We screen 9 crystals of three elements for an effective electron mass of 0.243 mₑ, within 0.020 mₑ, calculating one candidate after another with PBEsol+D3(BJ) in SIESTA. The underlying structures come from a prior relaxation with r2SCAN.

Earlier calculations give the minimum direct gap of each candidate, listed below.

```
candidate          minimum direct gap (eV)
NaInTe2 (I4/mcm)                       0.8
Si2SnN4 (P2_1/m)                       2.5
MgSiO3 (R3c)                           5.5
Cd4HgS5 (R3m)                          0.6
AlIn3N4 (Pm)                           0.5
Na3SbS4 (I-43m)                        1.9
ZnGeN2 (Pna2_1)                        2.0
Ba2Sb2O5 (P2_1/c)                      1.7
Si7SnC8 (P3m1)                         2.5
```

Earlier results for crystals of three elements show that those with a larger minimum direct gap mostly have a larger effective electron mass, which guides the choice.

First, Ba2Sb2O5 is calculated: 0.525 mₑ. The value is above the target. A candidate with a smaller minimum direct gap, AlIn3N4 at 0.5 eV, gives 0.080 mₑ. The last two results, joined by a straight line, point to a minimum direct gap of about 0.9 eV. The nearest candidate left is NaInTe2 (0.8 eV), which gives 0.237 mₑ. This lies within tolerance, so this crystal is the one sought.